The strain along [0001] under uniaxial stress at which SiC (R3m) reaches a given mean nearest-neighbour distance

We look for the strain along [0001] under uniaxial stress that brings the mean nearest-neighbour distance of SiC (R3m) to 1.8883 Å. A deviation of 0.0002 Å is allowed. The method is PBEsol, in VASP. The choice of setting is limited to -1, -0.5, 0, +0.5 and +1 %.

The first run is at 0 %. It gives 1.8864 Å. So far the value is too low. Since stretching a crystal usually moves its atoms apart, we move to +1 %. The result is 1.8888 Å. The target lies between the results at 0 % and +1 %. So the next run is at +0.5 %, between them. It gives 1.8876 Å. No available setting hits 1.8883 Å. It lies between the results for +0.5 % and +1 %, and both are outside the tolerance. The best is +1 %, with 1.8888 Å. A straight line between the two results gives about +0.79 %.